Target: a net spin moment per atom of 0.41 μB, within 0.02 μB. Candidates: 11 crystals of space group Amm2. Method: r2SCAN in VASP, one candidate per run. Earlier calculations provide these densities of states near the Fermi level for the candidates:

| candidate | DOS within 0.2 eV of the Fermi level (states/eV per atom) |
|---|---|
| Mn5FeSi2 | 0.66 |
| InCuSn2O6 | 0.27 |
| V2Co4Si3Ge | 0.76 |
| Co3Pd2RuSi3 | 0.45 |
| FeCo2NiB4 | 0.37 |
| Al3CoNiPt | 0.23 |
| IrWO5 | 0.24 |
| Co5PtSi3 | 0.50 |
| MgCu3O4 | 0.61 |
| TaCr2CN2 | 0.23 |
| Co5IrWMo | 0.53 |

Earlier results for crystals of space group Amm2 show that a higher density of states near the Fermi level mostly goes with a larger net spin moment per atom. This guides the choice. The first run, on Mn5FeSi2, yields 2.20 μB. Too high, so the search moves to a lower density of states near the Fermi level and takes Al3CoNiPt (0.23 states/eV per atom), which yields 0.25 μB. Linear estimate: a density of states near the Fermi level of about 0.27 states/eV per atom. Nearest remaining candidate: InCuSn2O6, at 0.27 states/eV per atom, giving 0.01 μB. Contrary to the rule, the result for InCuSn2O6 is further from the target. Other factors besides the density of states near the Fermi level play a part, and the search proceeds. A higher density of states near the Fermi level should raise the result, so Co3Pd2RuSi3 (0.45 states/eV per atom) follows and gives 0.42 μB. The search ends here. This crystal meets the target of 0.41 μB.